This search goes through 13 films that contain magnesium looking for a band gap of 6.342 eV, within 0.100 eV. We run PBE in VASP 6.6.1 on one candidate at a time. Earlier calculations already give the mean nearest-neighbour distance of each candidate, listed below.

| candidate | crystal structure | film | mean nearest-neighbour distance (Å) |
|---|---|---|---|
| MgPb(100) | Pmma | 16.0 Å | 3.24 |
| Mg2Zn(101) | I4/mmm | 9.3 Å | 2.86 |
| Mg2ZnCdS4(11-20) | P3m1 | 4.0 Å | 2.35 |
| La2MgTiO6(010) | P2_1/c | 11.3 Å | 2.04 |
| Mg5Cd(010) | C2/m | 14.3 Å | 3.09 |
| MgGeP2(110) | I-42d | 4.1 Å | 2.30 |
| MgF2(100) | rutile | 4.7 Å | 1.93 |
| Li2MgCd(110) | Heusler | 7.1 Å | 2.84 |
| Mg2Ag5(001) | C2/m | 19.8 Å | 2.88 |
| Mg4CdSe5(11-20) | R3m | 8.5 Å | 2.55 |
| Mg3P2(111) | Pn-3m | 13.9 Å | 2.56 |
| MgNiO2(10-10) | R-3m | 3.5 Å | 1.99 |
| MgCd2SeS2(11-20) | P3m1 | 4.2 Å | 2.46 |

We lean on earlier results for films that contain magnesium, in which a larger mean nearest-neighbour distance mostly goes together with a smaller band gap.

The first candidate is Mg3P2(111), and it gives 1.305 eV. The value is too low, so we went for MgF2(100), which has a smaller mean nearest-neighbour distance of 1.93 Å. It gives 6.364 eV. This is the one we were looking for, found after two runs.